The search concerns TaCu3Te2S2 (Cmm2): which share of Cu replaced by Ag gives a lattice parameter a of 8.381 Å, within 0.040 Å? It is carried out with PBE in GPAW. The available settings are limited to 0, 33.3, 66.7 and 100 %.

The search begins at 66.7 %, which gives 8.476 Å. This is too high. With one run, the direction is not yet known, so a second run is made at 100 %, giving 8.536 Å. A linear estimate from the last two runs puts the target near 14 %. The closest setting available is 0 %, which gives 8.022 Å. Since the target falls between the results at 0 % and 66.7 %, a setting between them, 33.3 %, is tried. It gives 8.252 Å. 33.3 % and 66.7 % are neighbouring settings. The target of 8.381 Å lies between their results, but neither is within the tolerance. The closest is 66.7 %, with 8.476 Å. Linear interpolation between the two results puts the target at about 53 %.